Screening films that contain gallium for a desired electron affinity

This search covers 14 films that contain gallium. The target is an electron affinity of 4.238 eV, within 0.090 eV, calculated with PBEsol in Quantum ESPRESSO for one candidate at a time.

Earlier calculations give the band gap of each candidate, listed below.

```
candidate          crystal structure    film  band gap (eV)
GaInP2(11-20)                   P3m1   4.0 Å            1.8
Al2Ga2InP5(11-20)                R3m   7.8 Å            1.2
AlGa4As5(100)                    I-4   9.0 Å            0.8
AlGa2In2P5(010)                   Cm   4.0 Å            1.9
GaP(110)                 zinc blende  21.1 Å            1.0
Ga3InN4(010)                      Cm   4.9 Å            0.9
GaTlSe2(100)                  I4/mcm   8.0 Å            0.8
Ga2PN(100)                    Pmn2_1   7.0 Å            1.9
MgScGaO4(11-20)                  R3m   6.6 Å            3.3
Sc4GaN5(110)                    C2/m   8.9 Å            0.8
GaIn4As3P2(11-20)                R3m   8.4 Å            1.1
Al2GaAs2P(010)                  Imm2  11.9 Å            1.0
GaIn2As2P(010)                    Cm   6.2 Å            0.4
LiGaPb2O6(10-10)               P-31m  14.0 Å            0.2
```

Earlier results for films that contain gallium show that those with a larger band gap mostly have a smaller electron affinity. This guides the choice of candidates.

The calculation for Ga2PN(100), the first candidate, gives an electron affinity of 3.725 eV. This is too low, so a crystal with a smaller band gap is taken next: Al2Ga2InP5(11-20), whose band gap is 1.2 eV. It gives 4.271 eV. With the target at 4.238 eV, this result is close enough, and the search concludes with this crystal.